### Searching crystals of space group Pmm2 for a target degree of spin polarisation near the Fermi level

We look for a crystal with a degree of spin polarisation near the Fermi level of 57.1 %, allowing 1.0 %, among 11 crystals of space group Pmm2. One candidate at a time is calculated with PBE in SIESTA.

For each candidate, the volume per atom is already known from previous calculations:

| candidate | volume per atom (Å³) |
|---|---|
| Fe2Ni3Pt3 | 13.190 |
| FeCoPd | 12.947 |
| CoNi2Pt | 12.354 |
| Co3Ir | 11.977 |
| BaVSO2 | 17.785 |
| MnNi2Pt | 12.940 |
| Co5CuSn2 | 13.286 |
| TiFeSb2O6 | 13.827 |
| Ni2PdPt | 13.348 |
| Co3Ag3Sn2 | 16.628 |
| FeCoNi | 11.191 |

For crystals of space group Pmm2, previous results suggest a simple guide: where the volume per atom is larger, the degree of spin polarisation near the Fermi level is mostly higher as well. The candidates are picked with this in mind.

First calculated is MnNi2Pt, and the result is 45.0 %. Because this is too low, we try TiFeSb2O6, which has a larger volume per atom (13.827 Å³), and obtain 81.2 %. The last two points, on a straight line, reach the target at a volume per atom near 13.236 Å³. The nearest candidate still untried is Fe2Ni3Pt3 (13.190 Å³), which gives 55.7 %. A linear estimate from the last two results places the target near a volume per atom of 13.225 Å³. The closest remaining candidate is Co5CuSn2, at 13.286 Å³. It gives 66.9 %. The search stops here without a result. Applied to the results so far, the rule used in this search narrows the volume per atom of the wanted crystal to the interval from 13.190 Å³ to 13.286 Å³. No untried candidate lies in that interval. The closest computed value is 55.7 %, which is that of Fe2Ni3Pt3.